Calculations with SevenNet-l3i5 in SevenNet are used to track down the biaxial strain in the (010) plane at which the volume per atom of HfSnO4 (P2/c) comes to 13.926 Å³, allowing a margin of 0.020 Å³. Because runs can only be performed at -3.6, -2.4, -1.2 and 0 %, the question comes down to choosing among these settings.

Starting at −3.6 %, the calculation returns 13.764 Å³. So far the result is too low. Physics offers a guide here: stretching a crystal usually gives it more volume. Following that hint, the next run uses −1.2 % and yields 14.059 Å³.

On a linear estimate, the target lies at about −2.3 %. The nearest setting that can be used is −2.4 %, and it gives 13.915 Å³. With that, the target of 13.926 Å³ is met within the tolerance, and three runs turned out to be enough.